## Locating the strain along [100] under uniaxial stress at which TaNbRu6 (P4/mmm) attains a target density

At which strain along [100] under uniaxial stress does TaNbRu6 (P4/mmm) attain a density of 12.809 g/cm³ (tolerance 0.005 g/cm³)? This is addressed with PBEsol calculations performed in VASP. Calculations are available only at the following settings: -1.5, -0.75, 0, +0.75 and +1.5 %.

The search starts at 0 %, giving 12.782 g/cm³. The current value is too low. Since stretching a crystal usually lowers its density, the next run uses -0.75 % and gives 12.806 g/cm³. This agrees with the target within the tolerance. The search ends after two runs.